Selecting from crystals of two elements a crystal with a wanted mean nearest-neighbour distance

Task: search 12 crystals of two elements for a mean nearest-neighbour distance of 2.94 Å within 0.04 Å, running SCAN in VASP 6.6.1 for one candidate at a time. Each candidate's mean atomic mass is available from the start:

| candidate | structure | mean atomic mass (u) |
|---|---|---|
| InGe | CsCl type | 93.72 |
| ScSb | rock salt | 83.36 |
| InI | zinc blende | 120.86 |
| InBi | NiAs type | 161.90 |
| TiAu | P4/nmm | 122.42 |
| Si5Ge3 | Cmm2 | 44.79 |
| CoN | zinc blende | 36.47 |
| AlRh | CsCl type | 64.95 |
| GaIn | CsCl type | 92.27 |
| RuSb2 | Pnnm | 114.86 |
| LaTe | rock salt | 133.25 |
| LaSb | rock salt | 130.34 |

For crystals of two elements, earlier results show that those with a higher mean atomic mass mostly have a larger mean nearest-neighbour distance, so the choice follows mean atomic mass.

The first candidate is InI, with a mean nearest-neighbour distance of 3.40 Å. This is too high, so a crystal with a lower mean atomic mass comes next: ScSb, with a mean atomic mass of 83.36 u. It gives 2.93 Å. This is the one looked for. It agrees with 2.94 Å within the tolerance.